**Which of the crystals of space group Cm meets a target mean nearest-neighbour distance**

This search looks for a mean nearest-neighbour distance of 1.9354 Å, within 0.0300 Å, among 15 crystals of space group Cm, calculating one candidate at a time with PBEsol in Quantum ESPRESSO. The candidates and their known mean atomic masses:

| candidate | mean atomic mass (u) |
|---|---|
| Al7As2P3N2 | 33 |
| NiPtRu2 | 114 |
| RuTeS | 87 |
| AlGa2Sb3As4P2 | 74 |
| Al3Ga2InAs3P3 | 54 |
| Ga6SbAs3P2 | 69 |
| Li4SiGeO6 | 19 |
| Y3Sc2GaN6 | 43 |
| Mn2MoGeO7 | 35 |
| Cu5TeS4 | 57 |
| Ga3B3AsN5 | 32 |
| BaSrTi2O6 | 42 |
| SiGe | 50 |
| GaBAs2 | 58 |
| YAlGaN3 | 38 |

For crystals of space group Cm, earlier results show mean atomic mass and mean nearest-neighbour distance mostly rising together. A higher mean atomic mass therefore points to a larger mean nearest-neighbour distance.

The first run, on BaSrTi2O6, yields 2.0539 Å.

This is too high, so the next candidate has a lower mean atomic mass: Ga3B3AsN5, at 32 u. It gives 1.6429 Å.

A straight line through the last two results puts the target at a mean atomic mass of about 39 u. Of the remaining candidates, YAlGaN3 comes nearest, at 38 u, and gives 1.9535 Å.

This crystal fits the target, and no further candidates are needed.